At what biaxial strain in the (0001) plane does K5AgS3 (P-62m) have an in-plane stress of 1.535 GPa, within 0.200 GPa? Calculations with PBEsol in VASP 6.6.1 answer this. Calculations are available only at the following settings: -3, -1.5, +1.5 and +3 %.

The search begins at -3 %, with a result of -2.233 GPa. At this point the value is too low. From physics, more stretching needs more tensile stress, so -1.5 % comes next, with a result of -1.005 GPa. On a straight line through the previous two results the target falls at about +1.6 %. Running at +1.5 %, the nearest setting, gives 0.817 GPa. The last two runs, joined by a straight line, point to roughly +2.7 %. +3 % is the closest setting available and yields 1.475 GPa. Here the result is close enough to 1.535 GPa to fall within the tolerance, which ends the search.